We search 10 crystals that contain scandium for a band gap of 0.597 eV, allowing 0.040 eV. The candidates are calculated one after another with LDA, using GPAW. Before these calculations, the structures had been relaxed with rVV10. For all candidates, the mean atomic mass is known in advance:

```
candidate      structure  mean atomic mass (u)
ScVBr6             P-31m                  71.9
ScInGe2Te5          P3m1                 104.8
ScGeSnSbSe5         P3m1                  83.7
Sc3GeSbS7           P3m1                  46.1
Sc2Ge2O5           P-3m1                  35.0
ScGeSnSbS5          P3m1                  57.6
ScGeSnSbSe2S3       P3m1                  68.0
Sc4GeTe7           P-3m1                  95.5
ScGaGe2Te5          P3m1                  99.8
ScNbPb2F6           Amm2                  66.6
```

For crystals that contain scandium, earlier results show that mean atomic mass and band gap mostly move in opposite directions: a higher mean atomic mass usually means a smaller band gap. The choice follows from this. The first candidate is ScNbPb2F6, with a band gap of 0.000 eV. Too low. A lower mean atomic mass should help, so the next candidate is Sc2Ge2O5, with a mean atomic mass of 35.0 u. It gives 1.004 eV. From a straight line through the two latest results, we expect the target near a mean atomic mass of 47.8 u. The nearest remaining candidate is Sc3GeSbS7, with 46.1 u, which gives 1.145 eV. The result for Sc3GeSbS7 moved away from the target, against the rule of thumb, so the mean atomic mass is not all that counts. The search continues. Since the value is too high, we choose ScGeSnSbS5, whose mean atomic mass is higher, at 57.6 u. Its result is 0.624 eV. This is the crystal we were looking for, so the search ends here.